### Finding the biaxial strain in the (001) plane that gives MgZn3S4 (Pmm2) a target volume per atom

We determine the biaxial strain in the (001) plane at which MgZn3S4 (Pmm2) has a volume per atom of 20.9 Å³. The tolerance is 0.1 Å³. Calculations use SevenNet-0 as implemented in SevenNet 0.13.0. Calculations are available only at 0, +1, +2 and +3 %.

The initial setting is +1 %. It yields 21.1 Å³. The current result is too high. It is known that stretching a crystal usually gives it more volume. This points to 0 %, which yields 20.9 Å³. The target, 20.9 Å³, is thus met within the tolerance. In total the search took two runs.